### Search for a target band gap among crystals that contain silicon

The aim is a crystal among 9 crystals that contain silicon whose band gap is 0.24 eV, within 0.06 eV. The band gap is obtained with vdW-DF2 in SIESTA for one candidate after another. Before these calculations, all structures had been relaxed with r2SCAN. Below, each candidate is listed with its known mean atomic mass.

| candidate | mean atomic mass (u) |
|---|---|
| HfTi3Si4 (Pmmm) | 54.30 |
| Mo5SiB2 (I4/mcm) | 66.18 |
| Ru4Si3Ge (R3) | 70.15 |
| Si3Sn (Fmm2) | 50.74 |
| PtIrSiGe (Pmn2_1) | 122.00 |
| K6Si2O7 (P2_1/c) | 26.85 |
| Si3Pb (Fmm2) | 72.86 |
| TiSiO4 (I4_1md) | 23.32 |
| Si3Ge (Fmm2) | 39.22 |

Among crystals that contain silicon, a higher mean atomic mass has mostly gone with a smaller band gap in earlier results. The search uses this to pick the next candidate. The search starts with Si3Pb, which gives 0.00 eV. This is too low, so a crystal with a lower mean atomic mass is next: Mo5SiB2, at 66.18 u. It gives 0.00 eV. The result falls short of the target. HfTi3Si4, whose mean atomic mass is lower at 54.30 u, follows and gives 0.00 eV. With the value too low, the next candidate is Si3Sn, with a lower mean atomic mass (50.74 u). It yields 0.23 eV. This crystal satisfies the target, and no further candidates are needed.